### Value of pressure giving a required band gap for PbTiO3 (P4mm)

At which pressure does the band gap of PbTiO3 (P4mm) reach 2.65 eV, within 0.01 eV? Calculations with HSEsol in VASP 6.6.1 answer this. The crystal structures had been relaxed with PBEsol before these calculations. Calculations can be run at 0, 4, 8 and 12 GPa only.

Starting at 0 GPa gives 2.85 eV.

Run one, at the limit of the range, gave too high a value, which leaves the settings on one side. Of these, 4 GPa is next and yields 2.72 eV.

A straight line through the last two runs reaches the target at about 6.2 GPa. The nearest available setting, 8 GPa, gives 2.65 eV.

This meets the target within the tolerance. The search ends after three runs.